Calculations with r2SCAN+rVV10 in VASP were made to find at which share of Sn replaced by Ge the refractive index at 589 nm of Sn2O3 (R-3) would come to 2.154, with a tolerance of 0.005. Calculations could be performed at 0, 25, 50, 75 and 100 %, and at these settings alone.

The search began at 25 %, where the value came out at 2.232.

The value was too high. Since one run alone did not indicate the direction, a second one followed at 75 %, giving 2.163.

The change had been in the right direction but too small. A run further on, at 100 %, gave 2.139.

75 % and 100 % were neighbouring settings, and the target of 2.154 lay between their results, yet neither came within the tolerance. The closer was 75 %, with 2.163. A straight line between the two results reached the target at about 84 %.